Which of 11 crystals of space group Cm has a Young's modulus of 60 GPa, within 10 GPa? The Young's modulus is calculated for one candidate at a time with PET-OMAD-S in UPET 0.3.1.

Each candidate's mean nearest-neighbour distance is already available from earlier calculations, as shown here.

| candidate | mean nearest-neighbour distance (Å) |
|---|---|
| Ta2NbMoC4 | 2.182 |
| Ge3Sn2Te4Se | 2.821 |
| Si2C | 1.856 |
| MgZn3O4 | 1.969 |
| TaNbWMoAs8 | 2.563 |
| Al5InSb5As | 2.613 |
| Sc5InN6 | 2.132 |
| In3B3As2P4 | 2.125 |
| AlGa4As2P3 | 2.375 |
| Sc2Al3GaN6 | 2.053 |
| AlIn2AsP2 | 2.455 |

The choice follows a trend from earlier results for crystals of space group Cm: where the mean nearest-neighbour distance is larger, the Young's modulus is mostly lower.

Ta2NbMoC4 is calculated first and gives 401 GPa.

The value is too high. Moving to a larger mean nearest-neighbour distance, we take Ge3Sn2Te4Se, whose mean nearest-neighbour distance is 2.821 Å, and obtain 55 GPa.

With this result, the crystal fits the target of 60 GPa, and no further candidates are needed. The search took two runs.